Which of 13 crystals that contain tantalum has a formation energy of -2.0070 eV/atom, within 0.1000 eV/atom? The formation energy is calculated for one candidate at a time with SevenNet-l3i5 in SevenNet.

The following table lists the known mean atomic mass of every candidate.

```
candidate           mean atomic mass (u)
Ba2YTaO6 (Fm-3m)                   64.05
TaMo3 (Immm)                      117.20
KNaTa2O6 (P4/mmm)                  52.00
TiTaRu2 (P4/mmm)                  107.74
TaNO (P2_1/c)                      70.32
SrCaTa2O6 (P4/mmm)                 58.56
TiTaW (Imma)                      137.55
RbLiTa2O6 (R32)                    55.03
TaNb2Si9C12 (P31m)                 31.82
NaTaO3 (R-3)                       50.39
ZrTaW2Si4 (Pm)                     94.02
ScTaPb2S6 (C2/m)                   83.27
Sc2TaNbO8 (C2)                     40.98
```

In earlier results for crystals that contain tantalum, those with a higher mean atomic mass were mostly the ones with a higher formation energy. This is used to pick the next candidate.

The first candidate is TiTaRu2, with a formation energy of -0.5829 eV/atom.

This is too high, so a crystal with a lower mean atomic mass comes next: TaNO, whose mean atomic mass is 70.32 u. It gives -1.9435 eV/atom.

With this crystal found, the search is complete after two runs.